### Pressure and the lattice parameter b of NbPtTe2Se2 (P2/m)

For NbPtTe2Se2 (P2/m), we look for the pressure at which the lattice parameter b equals 3.677 Å within a tolerance of 0.002 Å. The answer is found by running PBE+D3(BJ) calculations in VASP 6.6.1 at several settings. Runs can be carried out at 0, 0.5, 1 and 2 GPa and at no other settings.

The search begins at 0 GPa, where the result is 3.685 Å.

The value so far was too high, and since pressure usually shortens the lattice parameters, the search moved to 0.5 GPa, which gave 3.677 Å.

With this the search was complete, since the result is within the tolerance.